We look for the pressure that brings the mean nearest-neighbour distance of MoAsI (Pnma) to 2.602 Å, to within 0.001 Å, with PBE+D3(BJ) calculations run in GPAW. You can run the calculation at 0, 2, 4 and 6 GPa, but at no other setting.

Starting point: 4 GPa, giving 2.609 Å.

The value so far is too high. Since pressure usually brings the atoms closer together, the next setting is 6 GPa, which gives 2.602 Å.

The result is close enough to 2.602 Å, and the search ends here.